Screening crystals of space group P2 for a chosen lattice parameter a

Out of 15 crystals of space group P2, we wanted the one whose lattice parameter a is 4.646 Å, give or take 0.050 Å. Each candidate was calculated in turn with rev-vdW-DF2, using CP2K. What we did know from the start is the mean atomic mass of each crystal:

```
candidate    mean atomic mass (u)
TiNbVSi6                     40.0
GeSn3O8                      46.4
HfTiMo2Si8                   53.6
HfTiTa2Si8                   67.7
Ge3SnO8                      38.7
NbVWSi6                      55.1
TaNbVSi6                     54.8
HfTiNb2Si8                   53.1
ZrTi2SnS8                    46.8
ZrHfCl8                      55.3
HfTa2Si2Ge4                  98.6
ZrPt2SnS8                    71.4
ZrMo2SnS8                    54.9
NbVMoSi6                     45.4
HfNbVSi6                     54.5
```

For crystals of space group P2, earlier results suggest a trend: the mean atomic mass and the lattice parameter a tend to rise together, so those with a higher mean atomic mass mostly have a larger lattice parameter a. This guides which one to pick. The first candidate is HfNbVSi6, and its lattice parameter a comes out at 4.767 Å. The result is above the target. I therefore moved to a crystal with a lower mean atomic mass, namely HfTiNb2Si8 (53.1 u), which gives 4.897 Å. This time the rule of thumb failed: HfTiNb2Si8 ended up further from the target. Clearly there is more to it than the mean atomic mass, but the search continues. Since the value lies above the target, I choose a crystal with a lower mean atomic mass. This is GeSn3O8 (46.4 u), which gives 4.701 Å. From a linear estimate based on the last two results, a mean atomic mass of about 44.5 u is needed. Among the remaining crystals NbVMoSi6, at 45.4 u, is nearest to that. It gives 4.678 Å. This is close enough to the target of 4.646 Å, so the search ends here, after four runs.